The minimum direct gap of crystals that contain aluminium and the search for a target value

Which of 14 crystals that contain aluminium has a minimum direct gap of 2.032 eV, within 0.200 eV? To answer this, the minimum direct gap was calculated one candidate at a time using vdW-DF2 in SIESTA 5.4.2. These calculations start from crystal structures which had been relaxed with PBE beforehand. The following table gives the mean atomic mass of each candidate, which was known before the search.

\begin{tabular}{lrr}
\hline
candidate & structure & mean atomic mass (u) \\
\hline
SrHfAl2O6 & Imm2 & 41.6 \\
Al2GaBP4 & Pm & 32.3 \\
Al3GaSbAs2P & Amm2 & 56.7 \\
Al5As3P2 & R3m & 42.2 \\
AlGaIn2O6 & R3 & 42.2 \\
AlGa2N3 & R3 & 34.7 \\
Sc3Al3In2N8 & Cm & 34.8 \\
Al2GaBN4 & Pm & 23.8 \\
KAlH4 & I-4m2 & 11.7 \\
MgZnAl4O8 & F-43m & 23.3 \\
Al2SiO5 & Pnnm & 20.3 \\
AlIn2BN4 & Cm & 40.4 \\
Al2GaBAs4 & Pm & 54.3 \\
NaAlH4 & I-4m2 & 9.0 \\
\hline
\end{tabular}

For crystals that contain aluminium, earlier results indicate that a higher mean atomic mass usually goes together with a smaller minimum direct gap. This helped in deciding which candidate to try.

I started with AlGa2N3, and its minimum direct gap comes out as 2.605 eV.

Because the last result is too high, AlIn2BN4 was taken next, as its mean atomic mass of 40.4 u is higher, and the calculation gives 0.817 eV.

The last two results give a straight line that reaches the target at a mean atomic mass of roughly 36.5 u, and Sc3Al3In2N8, whose mean atomic mass of 34.8 u is nearest among those left, gives 1.937 eV.

As this falls within the allowed deviation from 2.032 eV, this crystal is the one that was sought, and the search stopped here.